The task is to determine the isotropic strain that brings the volume per atom of Te (P3_121) to 39.29 Å³ ± 0.10 Å³, by calculations with r2SCAN in the unnamed plane-wave code. Results can be obtained at -3.81, -0.82, 0, +2.5, +2.82 and +3 %, but not at intermediate settings.

A first calculation at 0 % yields 36.44 Å³.

The value so far is too low. Since a stretched lattice has more volume per atom, the next setting is +2.82 %. It gives 39.61 Å³.

A straight line through the last two runs reaches the target at about +2.54 %. The nearest available setting is +2.5 %, which gives 39.24 Å³.

With the target at 39.29 Å³, the result falls within the tolerance. The search therefore stops.